**Search among point defects in crystals that contain selenium for a chosen change in volume per atom**

Among 9 point defects in crystals that contain selenium, which has a change in volume per atom of -2.09 %, within 0.10 %? To find out, we calculated the change in volume per atom of one candidate at a time with PBE+D3(BJ) in VASP 6.6.1. From earlier calculations, the distance to the site's neighbours of each candidate is known. We list these values here.

| candidate | crystal structure | defect | mean distance to neighbours (Å) |
|---|---|---|---|
| TaMoSe2S2 | P-6m2 | Cl-doped, −3% biaxial strain in the (0001) plane, cell of 24 atoms | 2.482 |
| Mo4TeSe5S2 | P3m1 | 6.67% Cl | 2.503 |
| Mo2SeS3 | Pmm2 | Te-doped, cell of 24 atoms | 2.688 |
| WSnSeS3 | P3m1 | Bi-doped, −1% biaxial strain in the (0001) plane, cell of 24 atoms | 2.887 |
| Hf2TeSe3 | P-3m1 | 5.56% N | 2.046 |
| Sb2Te2Se | R-3m | P-doped, −0.8% biaxial strain in the (0001) plane, cell of 35 atoms | 2.849 |
| Al2SeS | P-6m2 | P-doped, cell of 32 atoms | 2.321 |
| MoTeSe | Pmn2_1 | 12.5% As | 2.550 |
| Pt2Te2SeS | P3m1 | I-doped, cell of 24 atoms | 2.760 |

For point defects in crystals that contain selenium, earlier results indicate that the change in volume per atom is mostly larger where the distance to the site's neighbours is larger. The choice of candidates follows this trend.

Starting with Cl-doped TaMoSe2S2, we obtain a change in volume per atom of -0.74 %. The value lies above the target. A crystal with a smaller distance to the site's neighbours is therefore next: P-doped Al2SeS, whose distance to the site's neighbours is 2.321 Å. It gives -0.70 %. Here the rule of thumb does not hold: P-doped Al2SeS moves the result away from the target. Other factors besides the distance to the site's neighbours evidently matter, and the search continues. Since the result is too high, we moved to a smaller distance to the site's neighbours and calculated Hf2TeSe3 with 5.56% N (2.046 Å), obtaining -2.06 %. That matches the target of -2.09 %, so this is the crystal sought, found after three runs.